## Finding the pressure that gives CoNi2RuSi8 (R-3m) the wanted density

So here's the problem: for CoNi2RuSi8 (R-3m), what pressure gives a density of 5.41 g/cm³, to within 0.02 g/cm³? We'll work it out with r2SCAN calculations in the unnamed plane-wave code. We can only run the calculation at a fixed set of settings, namely 0, 3, 6, 9 and 12 GPa.

Our first setting is 0 GPa, and it gives 5.24 g/cm³. The value so far is too low. We know that pressure raises the density, so the next setting should lie on the side that corrects this. That points to 3 GPa, which gives 5.32 g/cm³. A straight line through the last two results hits the target at roughly 6.4 GPa. The nearest setting to that is 6 GPa, which gives 5.40 g/cm³. That is within the tolerance, so the search ends here, after three runs.

The runs from the steps above are collected in the table below, in order.

```
pressure (GPa),density (g/cm³)
0,5.24
3,5.32
6,5.40
```